This workflow looks for the shear strain between [001] and [110] that brings the minimum direct gap of K2Te (antifluorite) to 2.234 eV, with a tolerance of 0.005 eV. The calculations use LDA in VASP 6.6.1. Runs are available only at the following settings: 0, +2.25, +4.5 and +6.75 %.

A first run is made at +2.25 %. It gives 2.219 eV.
The value so far is too low, but one run gives no direction. A second run at 0 % gives 2.246 eV.
At this point the search stops with no match. The results for 0 % and +2.25 % enclose the target of 2.234 eV, but both lie outside the tolerance, and no setting exists between them. The closest result belongs to 0 %, which gives 2.246 eV. A straight line through the two results meets the target at about +1.0 %.